Determination of the strain along [110] under uniaxial stress that gives SiC (zinc blende) a specified band gap

The question considered here is the strain along [110] under uniaxial stress at which SiC (zinc blende) attains a band gap of 1.017 eV, with a tolerance of 0.010 eV. Calculations with PBEsol, carried out in GPAW 26.7.0, are used to answer it. Calculations are available only at 0, +0.8, +1.6 and +2.4 %.

The first run, at 0 %, gives 1.240 eV. A value that is too high at the very edge of the range leaves only one direction open. Accordingly, +0.8 % is tried next, with a result of 1.167 eV. A linear estimate from the last two runs places the target at about +2.44 %. The run is made at +2.4 %, the nearest available setting, and gives 1.010 eV. This lies within the tolerance, and no further runs are required.

The following table gives all runs in the order in which they were made.

```
strain (%)	band gap (eV)
0	1.240
0.8	1.167
2.4	1.010
```